For MgZnO2 (P4/mmm) I wanted the biaxial strain in the (001) plane at which the density reaches 4.969 g/cm³, within 0.009 g/cm³. I searched for it with PBE calculations in CP2K. Runs can be done at 0, +1, +2 and +3 % and at no other setting.

The search began at +2 %, with a result of 4.916 g/cm³.
At this point the result was too low. It is known that stretching a crystal usually lowers its density, and that told me which side to search on. The next setting was +1 %, with a result of 4.973 g/cm³.
Since this lies within the tolerance, no further runs were needed. The search took two runs in total.